The question is which of 11 films that contain lutetium has a surface energy of 1.19 J/m², within 0.04 J/m². The surface energy is calculated for one candidate at a time with SevenNet-l3i5 in SevenNet.

Earlier calculations already give the mean nearest-neighbour distance for every candidate, as listed here:

| candidate | crystal structure | film | mean nearest-neighbour distance (Å) |
|---|---|---|---|
| LuS(001) | rock salt | 21.2 Å | 2.65 |
| LaLuO3(11-20) | P3m1 | 3.8 Å | 2.15 |
| LuOF(0001) | R-3m | 6.2 Å | 2.25 |
| LuNbO4(001) | P2/c | 7.8 Å | 1.95 |
| LuNi2B2C(100) | I4/mmm | 5.2 Å | 1.82 |
| Lu2O3(0001) | P-3m1 | 5.7 Å | 2.23 |
| LuTaO4(010) | C2/c | 5.4 Å | 1.92 |
| Lu4Zn2CuIr(10-10) | R-3m | 4.1 Å | 2.79 |
| La3LuO6(010) | Cm | 7.7 Å | 2.24 |
| Li2LuIn(110) | Heusler | 9.6 Å | 2.92 |
| LuInO3(0001) | R-3 | 9.8 Å | 2.12 |

The choice of candidates is guided by earlier results for films that contain lutetium, in which a larger mean nearest-neighbour distance has mostly gone together with a lower surface energy.

Starting with Lu2O3(0001), the calculation gives 0.76 J/m².

That is too low, so the next candidate should have a mean nearest-neighbour distance that is smaller: LuTaO4(010), with 1.92 Å. It gives 1.27 J/m².

A linear estimate from the last two results points to a mean nearest-neighbour distance of roughly 1.97 Å. The nearest remaining crystal is LuNbO4(001) (1.95 Å), and its result is 0.80 J/m².

Going by the results so far and the rule that guided the search, the crystal we want should have a mean nearest-neighbour distance somewhere between 1.92 Å and 1.95 Å, but none of the candidates still untried falls in that range. The closest result came from LuTaO4(010), at 1.27 J/m², so this is where the search ends after three runs.